Target: a formation energy of −3.02 eV/atom, within 0.10 eV/atom. Candidates: 10 crystals that contain niobium. Method: PBE in VASP, one candidate per run. Known values of the mean nearest-neighbour distance, from previous calculations, for all candidates:

\begin{tabular}{lrr}
\hline
candidate & structure & mean nearest-neighbour distance (Å) \\
\hline
Nb3Co2NiSi3 & P3m1 & 2.3916 \\
Nb4CN3 & Pm & 2.0602 \\
ZrNb2N3 & P-62m & 2.2182 \\
Zr2HfNb2N5 & Cm & 2.2226 \\
TaNbRe2Si8 & P-1 & 2.6336 \\
Sr2ScNbO6 & I4/m & 2.1357 \\
HfTi2NbO8 & Pm & 1.9992 \\
SrCaNbFeO6 & F-43m & 2.1170 \\
Ti3Nb & Fm-3m & 2.8251 \\
Ta3NbC4 & P4/mmm & 2.2325 \\
\hline
\end{tabular}

Earlier results for crystals that contain niobium show that those with a larger mean nearest-neighbour distance mostly have a higher formation energy. This guides the choice of candidates.

First, Ta3NbC4 is calculated. Result: −0.64 eV/atom. The value is too high. The candidate HfTi2NbO8 has a smaller mean nearest-neighbour distance, 1.9992 Å, and its result is −3.03 eV/atom. With this result inside the tolerance, the crystal is identified and the search is complete after two runs.